Problem: which of 12 crystals that contain cadmium has a minimum direct gap of 0.66 eV, within 0.10 eV? The minimum direct gap is calculated for one candidate at a time with PBE in Quantum ESPRESSO.

For each candidate, the volume per atom from earlier calculations is listed here.

```
candidate,structure,volume per atom (Å³)
ZnBe10CdO12,P1,8.108
Cd3HgS4,P3m1,26.370
HfCd2SnO6,I4/m,12.944
MgZn2CdO4,Amm2,13.952
Al2CdTe4,spinel,30.135
CdSe,wurtzite,29.866
CdF2,Pbcn,15.729
Mg2Cd3SeS4,R3m,25.635
Mg3Zn2CdS6,P3m1,22.549
CdSe2,Pa-3,25.608
Zn3Cd3TeSe3S2,P31m,26.294
Cd4Te3Se,R3m,34.715
```

Earlier results for crystals that contain cadmium show that those with a larger volume per atom mostly have a smaller minimum direct gap. This guides the choice of the next candidate. The first candidate is HfCd2SnO6, whose minimum direct gap comes out as 1.14 eV. To bring the result down, the search picks a crystal with a larger volume per atom: CdF2 (15.729 Å³). It gives 2.93 eV. The value for CdF2 went the wrong way, which shows that volume per atom alone does not decide the outcome. We go on. To bring the result down, the search picks a crystal with a larger volume per atom: Cd4Te3Se (34.715 Å³). It gives 0.28 eV. From a linear estimate, the target corresponds to a volume per atom near 31.992 Å³. The closest remaining crystal is Al2CdTe4, at 30.135 Å³, and its result is 0.74 eV. That result matches the target of 0.66 eV, and the search stops after four runs.